The task is to find, among 8 crystals that contain niobium, one whose maximum atomic spin moment equals 0.64 μB within 0.10 μB. Calculations with PBEsol in Quantum ESPRESSO are done one candidate at a time. Before these calculations, all structures were relaxed with PBE.

Each candidate's density of states near the Fermi level is available from earlier calculations. These values appear in the table that follows.

```
candidate   structure  DOS within 0.2 eV of the Fermi level (states/eV per atom)
Ba2NbFeO6        Pmm2                                                        0.2
TiNbO4          P-4m2                                                        0.7
ZrTiNbO6         P3m1                                                        0.5
Li2NbOsO6          R3                                                        0.4
NbMnO4          I-4m2                                                        0.3
Ba2NbFeO6        Amm2                                                        0.2
NbVO4           P-4m2                                                        0.3
Nb3CoAgMo3         R3                                                        1.1
```

The choice is guided by a trend. For crystals that contain niobium, those with a higher density of states near the Fermi level mostly show a smaller maximum atomic spin moment.

1. The search starts with Ba2NbFeO6 (Pmm2), which gives 3.41 μB.
2. The value is too high. A higher density of states near the Fermi level is called for, so TiNbO4 comes next (0.7 states/eV per atom). The result is 0.36 μB.
3. This is too low. The next candidate should have a lower density of states near the Fermi level. We take ZrTiNbO6, with a density of states near the Fermi level of 0.5 states/eV per atom. It gives 0.41 μB.
4. The value is too low. A lower density of states near the Fermi level is called for, so Li2NbOsO6 comes next (0.4 states/eV per atom). The result is 0.84 μB.

The search ends here without a match. The results so far, together with the rule that guided the search, place the wanted crystal at a density of states near the Fermi level between 0.4 states/eV per atom and 0.5 states/eV per atom. None of the untried candidates lies in that range. The closest result was that of Li2NbOsO6, at 0.84 μB.